### Finding the biaxial strain in the (001) plane that gives LiBiS2 (P4/mmm) a chosen volume per atom

This section searches for the biaxial strain in the (001) plane that gives LiBiS2 (P4/mmm) a volume per atom of 21.97 Å³, within 0.04 Å³, using PBEsol in CP2K. In this workflow the setting can take the values 0, +0.75, +1.5 and +2.25 % and nothing in between.

The search begins with a run at 0 %, which gives 21.66 Å³. So far the result is too low, and stretching a crystal usually gives it more volume. The search therefore moves to +0.75 %, on the side that corrects this, and obtains 21.96 Å³. Since this is close enough to 21.97 Å³, within the tolerance, no further runs are needed. The search took two runs in total.